The task is to find which of 9 crystals of space group P4/mmm reaches a band gap of 5.280 eV ±0.200 eV. Candidates are run one by one with G0W0@PBE in VASP 6.6.1. Geometries come from an earlier relaxation with r2SCAN. The mean atomic mass is already known for each candidate:

```
candidate  mean atomic mass (u)
SrTiAl2O6                  28.5
Pb2TeSe                   155.2
Na2ClF                     25.1
BaSn2PbO6                  67.8
BaHfAl2O6                  46.6
SrCaO2                     39.9
BaTaNO2                    72.9
SrHfAl2O6                  41.6
SrZrAl2O6                  32.9
```

For crystals of space group P4/mmm, previous calculations show mean atomic mass and band gap mostly moving in opposite directions: a higher mean atomic mass, a smaller band gap. The choice follows from that.

1. First candidate BaHfAl2O6, result 3.458 eV.
2. As the value fell short of the target, Na2ClF, whose mean atomic mass is lower at 25.1 u, was calculated next and gave 8.732 eV.
3. Linear estimate: the target sits at a mean atomic mass near 39.2 u. Of the remaining candidates, SrCaO2 (39.9 u) is closest, giving 5.360 eV.

That is the one, so no further candidates need to be checked.